Calculations with WC in SIESTA 5.4.2 were made for one candidate after another, to find among 9 crystals that contain strontium one with an effective hole mass of 1.2 mₑ within 0.1 mₑ. Before these calculations, all structures had been relaxed using r2SCAN. Values of the minimum direct gap, taken from earlier calculations, were available for all candidates and are listed below.

| candidate | structure | minimum direct gap (eV) |
|---|---|---|
| Sr3As4 | Fdd2 | 0.85 |
| Sr2Si | Pnma | 0.33 |
| BaSrHf2O6 | Fm-3m | 3.55 |
| K2SrC2O6 | R-3m | 4.01 |
| Sr3P4 | Fdd2 | 0.98 |
| Sr2Ge | Pnma | 0.39 |
| Sr3HfTiO7 | I4mm | 2.11 |
| SrWO4 | I4_1/a | 4.30 |
| SrTiAl2O6 | P4/mmm | 0.89 |

Earlier results for crystals that contain strontium had shown that those with a larger minimum direct gap mostly had a larger effective hole mass. This guided the choice of candidates.

The first candidate, Sr2Si, gave an effective hole mass of 0.2 mₑ. The value lay below the target. Sr3P4, with a larger minimum direct gap of 0.98 eV, was calculated next and gave 1.1 mₑ. This was the crystal that had been looked for, and the search ended.